The aim is a mean nearest-neighbour distance of 2.4522 Å (tolerance 0.0010 Å) for NbFeSe4 (P2/m), to be reached by varying the pressure. Calculations use rev-vdW-DF2 in VASP 6.6.1. No setting other than 0, 1, 2 and 3 GPa can be sampled.

A first calculation at 0 GPa returns 2.4597 Å. 1 GPa is chosen next because the value is too high and pressure usually brings the atoms closer together. This run gives 2.4544 Å.

The last step went in the right direction but not far enough, so 2 GPa is next. It gives 2.4494 Å. The target of 2.4522 Å lies between the results for the neighbouring settings 1 GPa and 2 GPa, but neither is within the tolerance. The closest is 1 GPa, with 2.4544 Å. Linear interpolation between the two places the target at about 1.4 GPa.